This search looked among 12 crystals of four elements for one with a Young's modulus of 75.3 GPa, within 3.0 GPa. Candidates were calculated one after another using PBE in VASP. For each candidate, the mean nearest-neighbour distance from earlier calculations is given here.

\begin{tabular}{lrr}
\hline
candidate & structure & mean nearest-neighbour distance (Å) \\
\hline
Si2GeSnO8 & Pm & 1.85 \\
AlGaAg2S4 & I-4 & 2.36 \\
Al2Ga2SbAs3 & R3m & 2.51 \\
Cs2SnPbCl6 & P4/mmm & 3.06 \\
In3AsPN & Cm & 2.35 \\
CdMoSnO6 & P312 & 2.01 \\
Ca6SbPCl6 & P4/mmm & 2.87 \\
AlGaAsP & I2\_12\_12\_1 & 2.42 \\
Be2HgTe2Se & I-4m2 & 2.47 \\
MgHg2Te2Se & P3m1 & 2.75 \\
Cs2LiLaCl6 & Fm-3m & 2.89 \\
BaZnSbF & P4/nmm & 2.73 \\
\hline
\end{tabular}

For crystals of four elements, earlier results indicated that the Young's modulus is mostly lower where the mean nearest-neighbour distance is larger. This was used to pick candidates.

The first candidate was MgHg2Te2Se, with a Young's modulus of 33.9 GPa. The result was below the target, and the next candidate was chosen with a smaller mean nearest-neighbour distance. This was Al2Ga2SbAs3 (2.51 Å), which gave 74.9 GPa. This crystal met the target of 75.3 GPa and was therefore the one sought.